Which share of Pd replaced by Ag gives Co5Pd2 (R-3m) a lattice parameter b of 2.641 Å, within 0.001 Å? We address this with MACE-MPA-0 calculations in MACE 0.3.16. Calculations are available only at 0, 25, 50, 75 and 100 %.

We begin with 25 %, which gives 2.632 Å.

This value is too low. One run does not show the direction, so we try 0 %. It gives 2.625 Å.

A linear estimate from the last two runs points to about 57 %. We run the closest available setting, 50 %. This yields 2.639 Å.

The direction is correct and the distance is not yet sufficient. A run at 75 % returns 2.645 Å.

The target of 2.641 Å lies between the results for 50 % and 75 %. These are neighbouring settings. Neither result lies within the tolerance. The closest is 50 %, with 2.639 Å. Linear interpolation reaches the target at about 58 %.